You wanted to know what biaxial strain in the (010) plane brings the minimum direct gap of Ca2SiO4 (Pnma) to 4.30 eV, give or take 0.01 eV. I ran PBEsol calculations in VASP to find out. The calculations can only be run at -1.2, 0, +1.2 and +2.4 %.

A first calculation at 0 % came out at 4.36 eV.

That is above the target. To see which way the value moves, a second run was needed, and at −1.2 % it gave 4.39 eV.

A straight line through the last two runs reaches the target at about +2.4 %. The nearest available setting is +2.4 %, which gave 4.22 eV.

Drawing a straight line through the last two results gives about +0.7 % for the target. The closest setting I could use was +1.2 %, and there the result was 4.30 eV.

That falls within the tolerance, so no further runs were needed.